**Tuning the mean nearest-neighbour distance of Sr3Fe2CuO6 (P4/mmm) through the biaxial strain in the (001) plane**

Using PBEsol in the unnamed code, we look for the biaxial strain in the (001) plane that brings the mean nearest-neighbour distance of Sr3Fe2CuO6 (P4/mmm) to 2.109 Å, within 0.003 Å. What we have to work with is a fixed set of settings, namely -1.6, -0.8, 0, +0.8 and +1.6 %.

The first run is at -1.6 %, and it comes out at 2.060 Å. What we have so far is too low. Physics helps here: stretching a crystal usually moves its atoms apart. Following that, the next setting is -0.8 %, and it gives 2.072 Å. From the last two runs, a straight line suggests about +1.67 %. So +1.6 % is next, being the nearest we have, and it comes out at 2.111 Å. That does it: at +1.6 % we get 2.111 Å, which meets the target of 2.109 Å, after three runs.

If you want the whole sequence at a glance, every run so far is in the table below, in the order it was made.

| strain (%) | mean nearest-neighbour distance (Å) |
|---|---|
| -1.6 | 2.060 |
| -0.8 | 2.072 |
| 1.6 | 2.111 |